The biaxial strain in the (0001) plane is sought at which SiC (P3m1) has an in-plane stress of -9.98 GPa, with a tolerance of 1.00 GPa. Calculations with Tersoff in LAMMPS decide the question. Only the settings -1.6, -0.8, +0.8 and +1.6 % can be computed.

Run 1: at +1.6 %, result 9.11 GPa. Present result: too high. Relevant relation: more stretching needs more tensile stress. Next setting: +0.8 %. Result at +0.8 %: 4.70 GPa. The linear estimate based on the last two runs is -1.86 %. At -1.6 %, the nearest setting available, the result is -10.41 GPa. The tolerance is met, and no further runs are needed. The search took three runs.